The aim is to find the biaxial strain in the (10-10) plane at which LaGaIn (P-6m2) has a strain normal to the plane of -0.623 %, within 0.080 %. Each run is a PBEsol calculation in GPAW 26.7.0. Only the settings -1.5, -0.75, +0.75 and +1.5 % are available for runs.

At -0.75 %, the result is 0.438 %. The search moves to +0.75 %, because the value is too high and a crystal that is stretched in a plane usually gets thinner across it. At +0.75 % the result is -0.408 %. Not yet far enough. The search continues to +1.5 %, where the result is -0.806 %. +0.75 % and +1.5 % are adjacent and their results straddle -0.623 %. Neither is close enough. +1.5 % gives the smaller deviation, with -0.806 %. On a straight line, -0.623 % would be reached at about +1.16 %.